**Finding the pressure at which Zr2Pb4Sb2O13 (Imm2) reaches a target lattice parameter c**

The aim is to find the pressure at which Zr2Pb4Sb2O13 (Imm2) has a lattice parameter c of 10.6004 Å, within 0.0100 Å. Each run is a PBEsol calculation in VASP 6.6.1. Runs are possible at 0, 3, 6 and 9 GPa only.

At 0 GPa, the result is 10.6716 Å. The result so far is too high, and pressure usually shortens the lattice parameters. This points to 6 GPa. Result: 10.5348 Å. A linear estimate from the last two runs puts the target near 3.1 GPa. The next run is at 3 GPa, the closest setting available, and gives 10.6008 Å. This matches the target within tolerance. Three runs in total.